### Matching a wanted maximum zone-centre phonon frequency without LO shift within crystals that contain lead

Which of 12 crystals that contain lead has a maximum zone-centre phonon frequency without LO shift of 280 cm⁻¹, within 10 cm⁻¹? I worked through them one at a time with PBEsol calculations in SIESTA 5.4.2.

The table below gives the known mean atomic mass of each candidate.

```
candidate	mean atomic mass (u)
HgPtPb4 (I422)	204.08
BaPbO3 (cubic perovskite)	78.51
NiCu2PbS4 (I-4)	65.15
Ba2PbBiS6 (C2/m)	88.32
LiPb (CsCl type)	107.07
NaLi2Pb (Heusler)	61.02
SiGe2Pb (P-4m2)	95.14
TaPbS2 (P6_3/mmc)	113.07
HfPbO3 (P4mm)	86.74
BaPbP (P-6m2)	125.17
Ba2WPbO6 (I4/m)	76.17
ZnPbSe2 (P6_3mc)	107.63
```

Earlier results for crystals that contain lead suggest that the maximum zone-centre phonon frequency without LO shift is mostly lower when the mean atomic mass is higher. That guided my choice.

For ZnPbSe2, my first candidate, the maximum zone-centre phonon frequency without LO shift is 213 cm⁻¹.

To bring the value up, SiGe2Pb is chosen for its lower mean atomic mass (95.14 u). Result: 353 cm⁻¹.

A linear estimate from the last two results gives a mean atomic mass of roughly 101.65 u, so I went with LiPb (107.07 u), the closest left, and got 280 cm⁻¹.

LiPb meets the target with 280 cm⁻¹, after three runs.